For Co7Mo6 (R-3m), we look for the biaxial strain in the (0001) plane that gives a volume per atom of 12.787 Å³ within 0.020 Å³. The volume per atom is calculated with SevenNet-l3i5, using SevenNet. Runs can be done at -0.8, 0, +0.8 and +1.6 %, and at no other setting.

Run 1 is at +0.8 % and gives 12.910 Å³. At this point the result is too high. It is known that stretching a crystal usually gives it more volume. Applying this, the next setting is 0 %, and the run gives 12.776 Å³. This lies within the tolerance around the target, and the search is complete after two runs.